The aim is to find the thickness of a film with (110) faces at which the mean nearest-neighbour distance of Na2ClF (P4/mmm) comes to 2.431 Å, within 0.004 Å, using SevenNet-0 calculations in SevenNet. The accessible settings are limited to 5.3, 8, 10.6 and 13.3 Å, and no intermediate values can be run.

A first run at 13.3 Å yields 2.504 Å. With the first run at the end of the available range and its result too high, all remaining candidates lie on one side. 10.6 Å is tried next and gives 2.479 Å. Since the last step was too small, the next run goes further, to 5.3 Å, and gives 2.431 Å. This is within the tolerance of the target, and the search ends.